### Looking for the strain along [010] under uniaxial stress that gives NbWO4 (Cmmm) the wanted mean nearest-neighbour distance

Looking for the strain along [010] under uniaxial stress that puts the mean nearest-neighbour distance of NbWO4 (Cmmm) at 1.9670 Å to within 0.0006 Å, using LDA calculations in SIESTA. The available settings are limited to -1.5, -1, -0.5 and 0 %, and the answer must be sought among these.

Run 1 at 0 % gives 1.9796 Å. -1 % is the next setting to try, since the current value is too high and stretching a crystal usually moves its atoms apart. It comes out at 1.9711 Å. A straight line through the last two runs hits the target at about -1.48 %. The nearest available setting is -1.5 %, which gives 1.9672 Å. That is within the tolerance, so the search stops here after three runs.